The aim is to find the pressure at which the volume per atom of SrRuO3 (cubic perovskite) comes to 12.115 Å³, within 0.030 Å³, using PBE calculations in Quantum ESPRESSO 7.5. The accessible settings are limited to 0, 2.5, 5, 7.5 and 10 GPa, and no intermediate values can be run.

The search starts at 0 GPa, which gives 12.474 Å³. It is known that pressure lowers the volume per atom. With the current value too high, the search moves to 2.5 GPa, and the run returns 12.283 Å³. A straight line through the last two runs reaches the target at about 4.7 GPa. The nearest available setting is 5 GPa, which gives 12.113 Å³. This meets the target of 12.115 Å³ within the tolerance, and no further runs are needed after three runs.